The aim is to identify which of 9 crystals that contain titanium has a shear modulus of 50.1 GPa within 4.0 GPa. Candidates are calculated one after another with PET-OMat-S in UPET 0.3.1.

The following table lists the formation energy of every candidate, as known from earlier calculations.

| candidate | structure | formation energy (eV/atom) |
|---|---|---|
| LaTiPb4 | P6/mmm | 0.013 |
| TiAs | rock salt | -0.819 |
| ZrTiC2 | P-3m1 | -0.836 |
| TiAl4Ag2Mo | P4/mmm | -0.009 |
| TiFePd | Imma | -0.218 |
| TiNbSi | P-62m | -0.692 |
| Zr2Hf4TiIrSi8 | Pm | -0.728 |
| Ti3Ta2VN6 | Amm2 | -1.400 |
| ZrTiTa2Si4 | Pmmm | -0.364 |

In earlier results for crystals that contain titanium, the shear modulus is mostly lower when the formation energy is higher. The selection of candidates is based on this. As the first candidate, Zr2Hf4TiIrSi8 is calculated, and its shear modulus comes out as 77.2 GPa. This result is above the target, so a crystal with a higher formation energy is taken next: ZrTiTa2Si4, whose formation energy is -0.364 eV/atom. It gives 48.8 GPa. The search ends here, since this crystal reaches the target of 50.1 GPa within the tolerance after two runs.